**A crystal with the wanted maximum zone-centre phonon frequency without LO shift among crystals that contain tin**

The task is to find, among 11 crystals that contain tin, one with a maximum zone-centre phonon frequency without LO shift of 624.40 cm⁻¹ within 30.00 cm⁻¹. The maximum zone-centre phonon frequency without LO shift is calculated with SevenNet-l3i5 in SevenNet 0.13.0, candidate by candidate. The candidates and their known mean atomic masses are listed below.

```
candidate,mean atomic mass (u)
HfAl2Cu2SnO8 (Imm2),43
MgTa2SnO8 (Amm2),53
Ti2SnPb3O9 (Pmm2),65
SrCaSn2O6 (I-42m),46
SrTi2SnO6 (P4mm),40
Ni2ReSn (Heusler),106
Ba2SnPbO6 (I4/m),70
SiSnC2 (P3m1),43
Cd3HgPd3Sn (Pm),122
CuAuSn2 (Pnnm),124
Ba3HfSn2O9 (Cmmm),65
```

Earlier results show that for crystals that contain tin the mean atomic mass and the maximum zone-centre phonon frequency without LO shift mostly move in opposite directions: a higher mean atomic mass, a lower maximum zone-centre phonon frequency without LO shift. The choice follows this rule.

The first calculation, for Ba3HfSn2O9, gives 723.75 cm⁻¹.

Since the value is too high, we pick Ba2SnPbO6, whose mean atomic mass is higher at 70 u. The result is 623.11 cm⁻¹.

This is the crystal that was looked for, and the search ends.